**Tuning the density of SiO2 (P6_322) by biaxial strain in the (11-20) plane**

It is to be determined at which biaxial strain in the (11-20) plane the density of SiO2 (P6_322) reaches 2.062 g/cm³, within 0.008 g/cm³. This is answered by calculations with r2SCAN in the unnamed code. Runs are possible at the following settings only: -1.5, -0.75, 0, +0.75 and +1.5 %.

A first calculation at 0 % yields 2.120 g/cm³.

So far the result is too high. It is known that stretching a crystal usually lowers its density. The search is therefore moved to +1.5 %, and 2.060 g/cm³ is obtained.

With this result inside the tolerance, the search is complete after two runs.